Take Pb (fcc). Which pressure gives it a Debye temperature of 92 K, to within 1 K? We'll find out by running PET-OMAD-S in UPET 0.3.1. We can't pick any setting we like. We can run at 0, 1, 2 and 4 GPa, and only there.

The first run is at 4 GPa, and it gives 107 K.

The first run used the extreme setting. Its value came out too high. That leaves one direction. We try 2 GPa and get 100 K.

Draw a straight line through the last two runs. It hits the target at about −0.3 GPa. The nearest setting we can use is 0 GPa. There we get 91 K.

This one is within the tolerance. So we are finished. It took three runs.